To find which of 10 crystals that contain sulfur has a volume per atom within 0.3 Å³ of 16.9 Å³, I calculated the candidates in turn with LDA, using SIESTA.

These are the candidates, each with its known mean atomic mass:

\begin{tabular}{lrr}
\hline
candidate & structure & mean atomic mass (u) \\
\hline
Al4Se3S3 & P2/m & 44.10 \\
Pb2SeS & R-3m & 131.36 \\
Cd2HgSeS2 & P3m1 & 94.75 \\
Mg2Sc2Te2S3 & P-3m1 & 54.43 \\
Pb4P2Te2S5 & R-3m & 100.48 \\
Pt3WSe7S & P3m1 & 112.83 \\
Ag4SnSe2S2 & P-42\_1m & 85.81 \\
TaSeS & P3m1 & 97.33 \\
Hg6TeS5 & P31m & 124.29 \\
ScS & rock salt & 38.51 \\
\hline
\end{tabular}

Earlier results for crystals that contain sulfur show that those with a higher mean atomic mass mostly have a larger volume per atom, so I used that to guide my choice. I began with Cd2HgSeS2 and found a volume per atom of 25.4 Å³. Too high. Next I took ScS, whose mean atomic mass is lower (38.51 u), and got 16.7 Å³. So the answer is ScS, with 16.7 Å³. I needed two runs to get there.